The objective was a longitudinal speed of sound of 5.98 km/s, within 0.10 km/s, from one of 12 crystals of space group Imm2 that contain tin. Candidates were calculated one after another in UPET 0.3.1 with PET-MAD-S 1.6. The table below records the volume per atom of each candidate, as obtained in earlier calculations.

```
candidate	volume per atom (Å³)
Ge2SnC3	13.2
Au3Sn	19.4
Si7GeSn2	23.0
Si4GeSn	22.8
Si3GeSn2	25.2
Ge9Sn	24.2
Ge3Sn3N8	11.6
SiGe3Sn2	26.1
GeSn5C4	17.9
Ge4Sn	25.4
SnPb2C3	17.8
Si3Ge2Sn	23.3
```

The choice was guided by earlier results for crystals of space group Imm2 that contain tin, among which a larger volume per atom mostly went with a lower longitudinal speed of sound.

The first candidate was Si3GeSn2, with a longitudinal speed of sound of 5.09 km/s. The value was below the target. Si4GeSn followed, with a smaller volume per atom of 22.8 Å³, and yielded 6.02 km/s. This crystal matched the requirement, and the search ended after two runs.